# Picking one of the antimony-doped crystals by its substitution energy

The goal is a substitution energy of 0.850 eV, within 0.100 eV. The candidates are 12 antimony-doped crystals. We calculate them one after the other with r2SCAN, using the unnamed code.

The table below shows the change in volume per atom for each candidate. These values come from earlier calculations.

```
candidate	crystal structure	defect	change in volume (%)
Hf3Si2	P4/mbm	Sb-doped, cell of 30 atoms	1.849
PtSe	P4_2/mmc	Sb-doped, cell of 32 atoms	1.238
InN	wurtzite	Sb-doped, cell of 36 atoms	5.026
ZnCu2SiS4	Pmn2_1	Sb-doped, cell of 32 atoms	3.417
Mo5Si3	I4/mcm	Sb-doped, cell of 48 atoms	1.492
TaNbMo4P6	Cm	Sb-doped, cell of 24 atoms	2.958
Hf5Si3	P6_3/mcm	Sb-doped, cell of 32 atoms	1.547
Zn2PN3	Cmc2_1	Sb-doped, cell of 36 atoms	6.849
Mg2Si2AsP3	C2	Sb-doped, cell of 64 atoms	0.793
Bi	R-3m	Sb-doped, cell of 32 atoms	-0.366
Nb3Si	Pm-3n	Sb-doped, cell of 32 atoms	1.492
Ag4SnBi	F-43m	Sb-doped, cell of 24 atoms	-0.528
```

Earlier results for antimony-doped crystals show a pattern. Those with a larger change in volume per atom mostly have a higher substitution energy. This guides our choice. The search begins with Sb-doped Nb3Si, which gives 0.319 eV. This is too low. So we pick a crystal with a larger change in volume per atom: Sb-doped Hf3Si2, with 1.849 %. It gives 1.078 eV. The value is above the target. So the next crystal should have a smaller change in volume per atom. Sb-doped Hf5Si3 has 1.547 %, and it gives 0.910 eV. This is the crystal we were looking for.